## Which biaxial strain in the (001) plane gives SiGe3O8 (Cmmm) the right density

We want to find the biaxial strain in the (001) plane at which SiGe3O8 (Cmmm) has a density of 5.619 g/cm³, give or take 0.006 g/cm³. To get there, we run PET-OMAD-S in UPET. The runs are limited to 0, +0.5, +1 and +1.5 %, with nothing in between.

First try: 0 %, which gives 5.745 g/cm³. We know that stretching a crystal usually lowers its density. With the current value too high, the sensible next step is +1 %, and that gives 5.664 g/cm³. A straight line through the last two runs hits the target at about +1.56 %. The nearest setting we can use is +1.5 %, which gives 5.623 g/cm³. That lands inside the tolerance around the target of 5.619 g/cm³, so we stop.